The question here is at which share of Pt replaced by Rh the volume per atom of Pt (fcc) reaches 14.384 Å³, within 0.080 Å³. We answer it with calculations using PET-OMat-S in UPET 0.3.1. Keep in mind that runs exist for 0, 25, 50, 75 and 100 % only.

Starting at 100 %, we obtain 14.040 Å³.

The first run was made at an extreme setting, and the result was below the target. Only one side of the range is left to try. With 50 % the value is 14.789 Å³.

A linear estimate from the last two runs puts the target near 77 %. We use the closest available setting, 75 %, and get 14.407 Å³.

The target is reached at 75 %, where the value is 14.407 Å³. That took three runs altogether.